Using PBE in Quantum ESPRESSO, I look for the biaxial strain in the (100) plane at which NaLiAl2O4 (Pc) reaches a minimum direct gap of 4.17 eV, within 0.02 eV. The settings I can compute are limited to -2, -1, 0, +1 and +2 %.

My first run is at 0 %. It gives 4.39 eV. Too high so far. I probe −2 % to see which way the value moves, and obtain 4.52 eV. The value moved away from the target, so I go the other way, to +1 %. It gives 4.32 eV. Right direction, but too short a step. I continue to +2 % and get 4.18 eV. The value is close enough to 4.17 eV, so I end the search after four runs.